**A target Fermi velocity sought across crystals of space group Cmmm**

This record addresses the following question: which of 12 crystals of space group Cmmm has a Fermi velocity of 4.04 ×10⁵ m/s, within 0.10 ×10⁵ m/s? The Fermi velocity is calculated for one candidate at a time with PBE in FLEUR. Structural relaxation was carried out separately, with PBEsol, before the properties were computed. For every candidate, the mean atomic mass is available in advance, as shown here.

| candidate | mean atomic mass (u) |
|---|---|
| AgIr | 150.05 |
| Fe2NiPt | 91.37 |
| AgMo3 | 98.93 |
| Fe2CoPd | 69.26 |
| TaMo3 | 117.20 |
| Co2RhRu | 80.46 |
| TiMo3 | 83.93 |
| HfTa3 | 180.33 |
| AgW3 | 164.85 |
| V2GeO | 47.63 |
| NbMn | 73.92 |
| TiNbMo2 | 83.17 |

The choice of candidate is guided by earlier results for crystals of space group Cmmm: where the mean atomic mass is higher, the Fermi velocity is mostly higher as well. The first candidate is V2GeO, with a Fermi velocity of 2.98 ×10⁵ m/s. Too low, so the search moves to a higher mean atomic mass. TiMo3, with 83.93 u, gives 4.56 ×10⁵ m/s. A linear estimate from the last two results places the target near a mean atomic mass of 71.98 u. The closest remaining candidate is NbMn, at 73.92 u, which yields 3.90 ×10⁵ m/s. The straight line through the two most recent results reaches the target at a mean atomic mass of about 76.04 u. Co2RhRu, whose mean atomic mass of 80.46 u is nearest, yields 3.60 ×10⁵ m/s. The result for Co2RhRu moved away from the target, contrary to the rule of thumb. The mean atomic mass therefore does not determine the outcome alone. Since the result is below target, TiNbMo2 is chosen for its higher mean atomic mass of 83.17 u. It gives 3.95 ×10⁵ m/s. With this result the target of 4.04 ×10⁵ m/s is met within the tolerance, and this crystal is therefore the answer.